Selecting from crystals that contain tin by band gap

Which of 11 crystals that contain tin has a band gap of 4.17 eV, within 0.20 eV? We answer this one candidate at a time. Each calculation uses r2SCAN in the unnamed code.

Each candidate's mean nearest-neighbour distance was calculated before. The values are listed here.

| candidate | structure | mean nearest-neighbour distance (Å) |
|---|---|---|
| Ti2SnPb3O9 | Cm | 2.022 |
| SiGeSnPb5 | P222 | 2.795 |
| Si5SnC2 | Cm | 2.043 |
| Ba4TlCdSn2 | R-3m | 3.656 |
| Si2Ge3Sn | Cc | 2.433 |
| Ge2SnN4 | Pm | 1.875 |
| Al2SnO4 | Ama2 | 1.804 |
| SrSn2Sb2 | P-3m1 | 3.064 |
| GeSn3 | P3m1 | 2.710 |
| CsRbSnCl6 | F-43m | 2.720 |
| Si3SnO8 | P1 | 1.642 |

For crystals that contain tin, mean nearest-neighbour distances and band gaps mostly move in opposite directions in earlier results. So a larger mean nearest-neighbour distance points to a smaller band gap. The choice follows this rule. The first calculation is for Ba4TlCdSn2. It yields 0.00 eV. The result lies below the target. So we move to a smaller mean nearest-neighbour distance. Si5SnC2, with 2.043 Å, gives 0.00 eV. Too low. The next candidate needs a smaller mean nearest-neighbour distance. We take Si3SnO8, at 1.642 Å. The result is 4.38 eV. A linear estimate asks for a mean nearest-neighbour distance of about 1.661 Å. Of the remaining crystals, Al2SnO4 is nearest, with 1.804 Å. This gives 4.07 eV. This crystal meets the target of 4.17 eV. The search stops here.